Task: find which of 11 crystals with the half-Heusler structure has a shear modulus of 43.89 GPa, within 3.00 GPa. The shear modulus is calculated for one candidate at a time with PBE in CP2K 2026.2. From earlier calculations, the candidates have the following values of formation energy:

```json
[
  {"candidate": "AlGaAu", "formation energy (eV/atom)": -0.3483},
  {"candidate": "ZrCoP", "formation energy (eV/atom)": -0.9557},
  {"candidate": "MgCuSb", "formation energy (eV/atom)": -0.2038},
  {"candidate": "ZrCoAs", "formation energy (eV/atom)": -0.8338},
  {"candidate": "CoNiSi", "formation energy (eV/atom)": -0.0194},
  {"candidate": "HfPtSi", "formation energy (eV/atom)": -1.0802},
  {"candidate": "AlGaCo", "formation energy (eV/atom)": -0.1802},
  {"candidate": "GaCuSi", "formation energy (eV/atom)": 0.1178},
  {"candidate": "LuNiSb", "formation energy (eV/atom)": -0.8411},
  {"candidate": "TiNiGe", "formation energy (eV/atom)": -0.6765},
  {"candidate": "HfNiSi", "formation energy (eV/atom)": -0.8188}
]
```

Within crystals with the half-Heusler structure, candidates with a higher formation energy have mostly shown a lower shear modulus in earlier results, which directs the selection.

The search starts with TiNiGe, whose shear modulus comes out as 82.29 GPa.

This is too high, so the next candidate has a higher formation energy: AlGaCo, with -0.1802 eV/atom. It gives 42.52 GPa.

This crystal is the match, found after two runs.